We seek the biaxial strain in the (001) plane at which the density of NiSbS (P2_13) reaches 6.79 g/cm³ within 0.01 g/cm³, using calculations with PBEsol in Quantum ESPRESSO. Runs exist for 0, +0.8, +1.6 and +2.4 % and for no other setting.

A first run at 0 % gives 7.02 g/cm³. +1.6 % is chosen next because the value is too high and stretching a crystal usually lowers its density. It gives 6.87 g/cm³.

From a straight line through the last two results, the target lies at about +2.45 %. We run at +2.4 %, the nearest setting available, and obtain 6.79 g/cm³. This lies within tolerance, so the search stops after three runs.